Here the candidates are 16 crystals of four elements, and the target is an effective electron mass of 0.60 mₑ within 0.04 mₑ. We compute it with PBE in GPAW for one crystal at a time. The table below lists the band gap for each candidate, taken from earlier calculations.

| candidate | band gap (eV) |
|---|---|
| Y2ZrHfO7 (Imma) | 3.057 |
| Zn6Te3SeS2 (P31m) | 0.349 |
| Li2PbTeO6 (R3) | 0.940 |
| K2TaNbO6 (R3m) | 2.306 |
| BaCaZr2O6 (Pmm2) | 3.264 |
| HfTl2As2S6 (P-3) | 1.609 |
| Si5GeSnC5 (R3) | 1.588 |
| SiPbB2O6 (R-3) | 4.409 |
| LuInSi2O7 (C2) | 3.366 |
| MgZn2CdO4 (P-42m) | 0.821 |
| CsLiAu2S2 (C2/m) | 2.093 |
| Ba2NaLiBi2 (P-62m) | 0.432 |
| MgPb2SeS2 (P3m1) | 0.532 |
| Al3Ga2Sb3As2 (Cm) | 0.363 |
| Zr3SiGe2N8 (C2) | 1.570 |
| MgZnCd2Te4 (Aem2) | 1.074 |

For crystals of four elements, earlier results suggest a simple rule: a larger band gap usually means a larger effective electron mass. We let this rule steer the search.

For Ba2NaLiBi2, the first crystal we calculate, the effective electron mass is 0.08 mₑ.

With the value too low, the next choice is CsLiAu2S2, which has a larger band gap of 2.093 eV and gives 0.39 mₑ.

Fitting a straight line to the last two results points to a band gap of about 3.218 eV. The nearest candidate left is BaCaZr2O6 with 3.264 eV, and we find 0.67 mₑ.

A straight line through the last two results puts the target at a band gap of about 2.971 eV. Of the crystals left, Y2ZrHfO7 comes nearest (3.057 eV), and it gives 0.71 mₑ.

The result for Y2ZrHfO7 moved away from the target, against the rule of thumb. So the band gap is not all that counts, and we continue the search. Since we are above the target, we move to a smaller band gap. The candidate is K2TaNbO6 (2.306 eV), and it gives 0.64 mₑ.

This is within the tolerance: K2TaNbO6, with 0.64 mₑ, is the crystal we were looking for.